Locating the share of Te replaced by S at which SrTe (rock salt) attains a target maximum zone-centre vibration frequency

This search seeks the share of Te replaced by S for which SrTe (rock salt) has a maximum zone-centre vibration frequency of 145.8 cm⁻¹, with a tolerance of 4.0 cm⁻¹. Each run is a PBEsol calculation performed in Quantum ESPRESSO. Within this study, a crystal can be evaluated at 0, 25, 50, 75 and 100 % only.

The first run, at 0 %, gives 129.4 cm⁻¹. The first run lay at the limit of the available settings, and its value is too low. Of the settings left, 25 % is taken next. The result is 146.7 cm⁻¹. The target of 145.8 cm⁻¹ is thereby met within the tolerance, and the search stops here.